PBE calculations in VASP 6.6.1 are used to find at which biaxial strain in the (001) plane the volume per atom of HfNiSi (half-Heusler) equals 15.822 Å³, within 0.020 Å³. Calculations can be carried out only at the following settings: -2.25, -1.5, -0.75 and 0 %.

At −0.75 %, the first run gives 15.964 Å³. Physically, stretching a crystal usually gives it more volume. The value so far being too high, the next run uses −2.25 % and produces 15.670 Å³. Drawing a straight line through the last two results points to about −1.47 %. At −1.5 %, the nearest setting available, the result is 15.815 Å³. That result lies within the tolerance, so the search stops here after three runs.